## Finding the biaxial strain in the (111) plane that gives BaSrTi2O6 (Fm-3m) a chosen density

This section asks what biaxial strain in the (111) plane brings the density of BaSrTi2O6 (Fm-3m) to 5.71 g/cm³. A tolerance of 0.01 g/cm³ applies, and the calculations use PBEsol in GPAW 26.7.0. The accessible settings are limited to -1.5, -0.75, 0, +0.75 and +1.5 %.

Starting at +0.75 %, the calculation returns 5.59 g/cm³.

So far the value is too low. The relevant fact is that stretching a crystal usually lowers its density. Accordingly, -0.75 % is tried next. Its result is 5.71 g/cm³.

This lies within the tolerance of the target, and the search ends.